**Selecting from crystals of space group I-4 by minimum direct gap**

Which of 12 crystals of space group I-4 has a minimum direct gap of 0.985 eV, to within 0.200 eV? To answer this, the minimum direct gap is calculated for one candidate at a time, with TASK in GPAW. Before these calculations, the structures were relaxed with r2SCAN.

For each candidate we already know the mean atomic mass, as listed below.

| candidate | mean atomic mass (u) |
|---|---|
| Si2Ge4SnPb | 84.1 |
| GaAuSiSe4 | 87.2 |
| LiGaSiSe4 | 60.1 |
| Hf2SiGeO8 | 48.8 |
| Cu2ZnSnS4 | 54.9 |
| MgHgSn2As4 | 95.3 |
| MgHgGe2As4 | 83.7 |
| Zr2SiGeO8 | 34.3 |
| Cd2SiGeN4 | 47.7 |
| Zn2SiGeP4 | 44.4 |
| GaCuSiSe4 | 68.2 |
| Ca2SiGeN4 | 29.6 |

Within crystals of space group I-4, earlier calculations suggest that a higher mean atomic mass usually comes with a smaller minimum direct gap. That tendency guides which candidate is tried next. For the first candidate, GaCuSiSe4, the minimum direct gap comes out at 2.423 eV. As the result lies above the target, the next choice is MgHgGe2As4, with a higher mean atomic mass of 83.7 u. It gives 0.816 eV. Since this agrees with 0.985 eV, the crystal sought has been found, after two runs.